# Finding the biaxial strain in the (100) plane at which BiSbTe2S (Cm) reaches a target band gap

The band gap of BiSbTe2S (Cm) is to reach 0.283 eV, within 0.008 eV, by a suitable choice of biaxial strain in the (100) plane. Calculations with PBE+D3(BJ) in VASP 6.6.1 find it. The available settings are limited to -1.6, -0.8, 0, +0.8 and +1.6 %.

At 0 %, the first run gives 0.257 eV. The value is below the target, but one point gives no direction. A second run at +0.8 % gives 0.225 eV. A linear estimate gives about -0.65 %. The nearest setting that can be run is -0.8 %. It gives 0.298 eV. The target 0.283 eV falls between the results for the adjacent settings -0.8 % and 0 %, and neither lies within the tolerance. The closest result is 0.298 eV, for -0.8 %. A linear estimate gives about -0.51 %.